This search targets a volume per atom of 24.432 Å³, within 0.040 Å³, for AuRhPb4 (I422). The variable is the biaxial strain in the (001) plane, and PET-OMat-S calculations in UPET supply each value. Runs are available at -1, 0, +1 and +2 % and at no other settings.

The first run, at 0 %, gives 24.684 Å³. The current result is too high, and stretching a crystal usually gives it more volume. The next run therefore uses -1 % and yields 24.453 Å³. The value now falls within the tolerance, which ends the search after two runs.